This run series determines the biaxial strain in the (111) plane at which the band gap of LiCl (rock salt) reaches 6.05 eV, within 0.02 eV. Each run is a PBEsol calculation in Quantum ESPRESSO 7.5. Only the settings 0, +1, +2 and +3 % are available for runs.

Run one uses 0 %. It yields 6.35 eV.

An extreme setting was used first. Its result is too high. This leaves the settings on one side only. The workflow selects +1 % from them and obtains 6.20 eV.

The last two results define a straight line. This line meets the target at about +2.0 %. The next run uses the nearest setting, +2 %, and gives 6.06 eV.

This meets the tolerance. The workflow ends the search.

Each run of the workflow has one row in the table below. The rows keep the order of the runs.

```
strain (%)  band gap (eV)
0                    6.35
1                    6.20
2                    6.06
```